The question was which of 14 crystals of four elements has a volume per atom of 16.1 Å³, within 0.6 Å³. The volume per atom had to be calculated with PET-OMat-S+D3(BJ) in UPET for one candidate at a time. The mean atomic mass is already known for every candidate and is listed below:

```
candidate    structure  mean atomic mass (u)
GdScAlN3          Imm2                  45.2
Hf2TiVO8            Cm                  48.6
Ga4TeSe2S         P3m1                  74.6
Sc2Bi2Te3S3         Cm                  98.7
Ta2NbVO10         Pmm2                  47.6
AlB5As3N3           C2                  29.0
AlGaSbAs           R3m                  73.3
ScSb3Te5Se          Pm                 112.7
W2Mo2Se3S5          Pm                  79.7
ZrVSnS6           P3m1                  50.4
AlB5Sb3N3           C2                  40.7
SeC2S2N2          Pnma                  27.9
BiSbSe2S            Cm                 104.1
Ta2NbAsO10        Amm2                  49.3
```

In earlier results for crystals of four elements, the mean atomic masses and volumes per atom mostly rise together, a higher mean atomic mass going with a larger volume per atom. I used this when choosing among the candidates. Starting with Hf2TiVO8, I obtained a volume per atom of 13.3 Å³. The result being too low, the next candidate was ZrVSnS6, which has a higher mean atomic mass (50.4 u). It gave 20.4 Å³. To bring the value down, the next crystal needed a lower mean atomic mass. I took Ta2NbAsO10, with 49.3 u, and the result was 16.2 Å³. This is the crystal sought. The search took three runs in total.